We are given 14 crystals of space group Pmn2_1. We look for one whose bulk modulus equals 56.5 GPa to within 6.0 GPa. Each candidate is calculated separately with MACE-MPA-0 in MACE. Earlier calculations provide one number per candidate, the volume per atom. The table shows them.

```
candidate  volume per atom (Å³)
AlPtIrAs                   16.0
MnRuP2                     12.5
Pb2SeS                     28.9
Fe3CoB4                     7.7
Sc2SnPbO6                  13.0
ZrVCo2Si2                  13.5
AlNi2As                    13.5
FeCo2WP2                   11.4
Ti2SiGe                    15.4
AlCo2Sb                    14.2
Si2SnC                     18.3
MgBi2O6                    14.0
VCo2NiSi2                  11.5
HfNiGe2                    16.2
```

Among crystals of space group Pmn2_1, a larger volume per atom mostly goes with a lower bulk modulus. This is known from earlier results. It helps us choose the next candidate. A first calculation for ZrVCo2Si2 yields a bulk modulus of 184.3 GPa. The last result lies above the target. We pick Si2SnC, since its volume per atom of 18.3 Å³ is larger. Its result is 91.6 GPa. This is too high. So we choose a crystal with a larger volume per atom: Pb2SeS, with 28.9 Å³. It gives 39.0 GPa. Step one is to fix the range. By the search rule and the results so far, the volume per atom of the wanted crystal lies between 18.3 Å³ and 28.9 Å³. Step two is to compare the untried candidates with this range. No candidate falls within it. The closest result stays with Pb2SeS, at 39.0 GPa.